## Screening crystals that contain tantalum for a given density

Which of 12 crystals that contain tantalum has a density of 8.0 g/cm³, within 0.4 g/cm³? We answer this by calculating the density of one candidate after another with MACE-MPA-0 in MACE.

The candidates and their known mean atomic mass are as follows.

| candidate | mean atomic mass (u) |
|---|---|
| BaCaTa2O6 (Fm-3m) | 64 |
| TaW (Amm2) | 182 |
| TaNbSi (P3m1) | 101 |
| Ta2Cr2CN3 (C2/m) | 65 |
| Ta5W (P2/m) | 181 |
| La2YTaO7 (Cmmm) | 60 |
| TaNbC2 (Ama2) | 74 |
| Ta3NbC2 (P2/m) | 110 |
| TaAlCoCu (P4mm) | 83 |
| Y2TaNbO8 (P1) | 48 |
| TaGeSnC (P3m1) | 96 |
| Ta2NbMoC4 (Cmm2) | 75 |

For crystals that contain tantalum, earlier results indicate that the density is mostly higher where the mean atomic mass is higher. This trend guides the search. The first candidate is La2YTaO7, with a calculated density of 6.6 g/cm³. The value is too low. We therefore turn to Ta2NbMoC4, whose mean atomic mass is higher at 75 u, and obtain 11.0 g/cm³. Drawing a straight line through the last two points gives a mean atomic mass of about 65 u for the target. Ta2Cr2CN3, with 65 u, is the nearest of those left and gives 11.4 g/cm³. The result for Ta2Cr2CN3 moved away from the target, against the rule of thumb, so the mean atomic mass is not the only factor. The search continues. Being above the target, the result calls for a lower mean atomic mass. The next candidate, BaCaTa2O6 at 64 u, gives 7.8 g/cm³. This crystal is therefore the one sought, found after four runs.